One of 10 crystals that contain indium is wanted with a maximum zone-centre phonon frequency without LO shift of 156 cm⁻¹, within 20 cm⁻¹. Candidates are calculated one at a time with MACE-MPA-0, using MACE. Each candidate's bulk modulus has been calculated before, and those values are collected below.

```
candidate,structure,bulk modulus (GPa)
YIn2N3,Immm,153
InNi3Bi,P-6m2,99
Y2GaInO6,P-6m2,156
InSn3,I-42d,39
TiInN2,C2/m,187
ScIn2Cu3O6,P-3m1,117
AlInO3,R3,140
GaIn2Sb3,P-3m1,47
InCuAu2Sn4,P2/m,55
LaScIn2O6,P-6m2,122
```

Past results for crystals that contain indium suggest that a higher bulk modulus mostly comes with a higher maximum zone-centre phonon frequency without LO shift. The search leans on that tendency when picking candidates. First in line is Y2GaInO6, with a calculated maximum zone-centre phonon frequency without LO shift of 689 cm⁻¹. That is too high, so the next candidate should have a lower bulk modulus: InSn3, with 39 GPa. It gives 125 cm⁻¹. On a linear estimate from the last two results, the target lies at a bulk modulus near 45 GPa. GaIn2Sb3, with 47 GPa, is the closest of the remaining crystals and gives 102 cm⁻¹. The result for GaIn2Sb3 does not follow the rule of thumb and ends up further from the target. Clearly the bulk modulus is not everything, and the search proceeds. Since the value is below the target, the search moves to a crystal with a higher bulk modulus, namely InCuAu2Sn4 (55 GPa), which gives 166 cm⁻¹. The result sits close enough to the target to settle the matter, and the search ends with this crystal after four runs.